Which of 8 crystals that contain phosphorus has a band gap of 1.63 eV, within 0.03 eV? The band gap is calculated with r2SCAN+SOC in VASP, one candidate at a time. The geometries used here had been relaxed with PBE. Known values of mean atomic mass for all candidates are given below.

```
candidate    structure  mean atomic mass (u)
BP            wurtzite                    21
AlP           wurtzite                    29
Al2SbP           P-4m2                    52
Cs2ZrAsP          Immm                    93
NaPSeS             R3m                    41
GaP           wurtzite                    50
InP        zinc blende                    73
InP           wurtzite                    73
```

In earlier results for crystals that contain phosphorus, the band gap is mostly smaller when the mean atomic mass is higher. This relation is used to select the next candidate.

The first candidate is InP (wurtzite), with a calculated band gap of 0.91 eV. Too low. Moving to a lower mean atomic mass, the next candidate is GaP (50 u), with a result of 1.62 eV. This matches the target within the tolerance, so this crystal is the one sought.